A target band gap among crystals that contain germanium

Which of 16 crystals that contain germanium has a band gap of 3.441 eV, within 0.100 eV? We calculate the band gap for one candidate at a time, with G0W0@PBE in VASP. We take the structures as relaxed with PBE. The mean atomic mass of every candidate is already known. The table lists it.

| candidate | mean atomic mass (u) |
|---|---|
| ZrHfGeO6 (P3m1) | 49 |
| ZrHfGe2O8 (C2/m) | 45 |
| Si3Ge5 (P3m1) | 56 |
| Hf2Ni2SiGe (P-4m2) | 96 |
| GeSiC2 (P6_3mc) | 31 |
| Si3GeC2S2O2 (P1) | 28 |
| HfGeO4 (I-4m2) | 53 |
| SiGeC6 (P-4m2) | 22 |
| Si3Ge2 (C2/m) | 46 |
| SiGePb2C4 (P3m1) | 70 |
| GeO2 (Pbcn) | 35 |
| GeC7 (P-43m) | 20 |
| TiGe3O8 (Cmmm) | 33 |
| Hf2NiPtGe2 (P-4m2) | 126 |
| Si3Ge2C5 (P3m1) | 29 |
| Li2GeTeO6 (R3) | 31 |

The choice follows a trend from earlier results for crystals that contain germanium: a higher mean atomic mass mostly comes with a smaller band gap. ZrHfGe2O8 goes first. It gives 2.951 eV. Too low. TiGe3O8 has a lower mean atomic mass, 33 u. Its result is 1.194 eV. Against expectation, TiGe3O8 takes us further from the target. Other factors besides the mean atomic mass matter. We keep searching. We need a higher value, so we move to a lower mean atomic mass. GeC7 has 20 u and gives 3.500 eV. This is within the tolerance of the target, and the search stops after three runs.